Finding the biaxial strain in the (001) plane that gives BiSb3Te3Se3 (R3m) the wanted volume per atom

The question here is what biaxial strain in the (001) plane brings the volume per atom of BiSb3Te3Se3 (R3m) to 29.35 Å³, to within 0.02 Å³. Calculations with MACE-MPA-0+D3(BJ) in MACE answer it. Calculations were possible at 0, +0.8, +1.6 and +2.4 %, and at no other settings.

Starting point +2.4 %, result 29.78 Å³. The value so far is too high. Since stretching a crystal usually gives it more volume, the next run goes to +1.6 %, which gives 29.65 Å³. The last two runs, joined by a straight line, hit the target at roughly −0.25 %. 0 % is the nearest setting I can use, and it gives 29.35 Å³. Good enough. The search ends here, after three runs in total.